The pressure needed for a set lattice parameter c of MgSnN2 (P3m1)

At which pressure does the lattice parameter c of MgSnN2 (P3m1) reach 5.246 Å, within 0.010 Å? Answered by LDA calculations in CP2K. Settings other than 0, 5, 10 and 20 GPa cannot be run.

The first setting, 10 GPa, gives 5.362 Å.

Because pressure usually shortens the lattice parameters and the current value is too high, 20 GPa is tried next. It gives 5.247 Å.

This is within tolerance, and the search ends after two runs.